**Lattice parameter a of CdNi2Pb (P-6m2) as a function of share of Cd replaced by Hg**

I ran PBE in Quantum ESPRESSO to find the share of Cd replaced by Hg at which CdNi2Pb (P-6m2) reaches a lattice parameter a of 5.2968 Å. The tolerance was 0.0010 Å. The runs are limited to 0, 33.3, 66.7 and 100 %.

I started at 100 %. That gives 5.3265 Å. Since the first run already used a setting at the end of the range, there was nowhere to go but back. Its value had been too high. I moved to 66.7 %. That run gives 5.3127 Å. Drawing a straight line through the last two points puts the target near 28 %. The nearest setting I can use is 33.3 %. It gives 5.3052 Å. Still short of the target, though in the right direction. At 0 % the result is 5.2970 Å. That result meets the target within the tolerance. No further runs are needed.